Calculations with PBE in CP2K are used to find, among 12 crystals of three elements, one with a maximum zone-centre phonon frequency without LO shift of 267 cm⁻¹ within 20 cm⁻¹. Each calculation treats a single candidate.

For each candidate, the table below gives the mean nearest-neighbour distance obtained in previous calculations.

| candidate | mean nearest-neighbour distance (Å) |
|---|---|
| Ga4Bi3As (Amm2) | 2.66 |
| SrCd2P2 (P-3m1) | 2.77 |
| AlBiSe3 (R3c) | 2.63 |
| ScTaMo2 (P2/m) | 2.77 |
| HfGeO4 (P2_1/m) | 1.88 |
| Ca2PbCl6 (P-3m1) | 2.92 |
| Al2SbAs (P3m1) | 2.55 |
| ZnCd2S3 (P3m1) | 2.46 |
| PbZrO3 (cubic perovskite) | 2.27 |
| TiNbO4 (Cmmm) | 2.01 |
| ZnPbTe2 (R3m) | 2.81 |
| ZrTaGe2 (R-3m) | 2.66 |

For crystals of three elements, previous calculations indicate that the maximum zone-centre phonon frequency without LO shift is mostly lower where the mean nearest-neighbour distance is larger. The candidates are selected on this basis.

PbZrO3 is calculated first and gives 523 cm⁻¹.

Since the value is too high, the search moves to a larger mean nearest-neighbour distance and takes Ga4Bi3As (2.66 Å), which yields 217 cm⁻¹.

A straight line through the last two results places the target at a mean nearest-neighbour distance of about 2.60 Å. Of the remaining candidates, AlBiSe3 comes nearest (2.63 Å), and it gives 274 cm⁻¹.

With this result the search among the crystals is complete, after three runs.